To find which of 11 films with (11-20) faces reaches a surface energy of 2.68 J/m² (within 0.09 J/m²), I ran PBEsol in Quantum ESPRESSO on one candidate after another. For each candidate, the mean nearest-neighbour distance is known from earlier calculations and is shown below.

| candidate | crystal structure | film | mean nearest-neighbour distance (Å) |
|---|---|---|---|
| GeTe(11-20) | R3m | 8.3 Å | 2.773 |
| V2AsC(11-20) | P6_3/mmc | 7.7 Å | 2.109 |
| ZnCdSe2(11-20) | R3m | 4.1 Å | 2.421 |
| NiGe(11-20) | R-3m | 5.6 Å | 2.362 |
| ZrWC2(11-20) | P-6m2 | 6.1 Å | 2.080 |
| AlGaB2N4(11-20) | P3m1 | 5.7 Å | 1.551 |
| In4AsP2N(11-20) | R3m | 10.1 Å | 2.388 |
| Zn4CdTe5(11-20) | R3m | 6.5 Å | 2.612 |
| ZrHfN2(11-20) | P-6m2 | 6.3 Å | 2.126 |
| Cd2SeS(11-20) | P3m1 | 6.3 Å | 2.507 |
| CrTe(11-20) | NiAs type | 8.1 Å | 2.714 |

In earlier results for films with (11-20) faces, the ones with a larger mean nearest-neighbour distance mostly had a lower surface energy, which is what I used here.

For CrTe(11-20), my first candidate, the surface energy is 0.66 J/m². To bring the value up, V2AsC(11-20) is chosen for its smaller mean nearest-neighbour distance (2.109 Å). Result: 2.58 J/m². A linear estimate from the last two results gives a mean nearest-neighbour distance of roughly 2.077 Å, so I went with ZrWC2(11-20) (2.080 Å), the closest left, and got 2.69 J/m². This is the one, and the search ends here.